For SrS (rock salt), what share of S replaced by Te gives a Young's modulus of 71.8 GPa within 1.0 GPa? Calculations with PET-OMAD-S, done in UPET, will tell us. Runs were not possible at arbitrary settings. We could use 0, 25, 50, 75 and 100 % and no others.

At 75 %, the starting point, the calculation yields 59.7 GPa. This is too low, and a single run does not tell us which way to go. So we make a second run, at 25 %, which gives 71.5 GPa. The value is within the tolerance, which completes the search after two runs.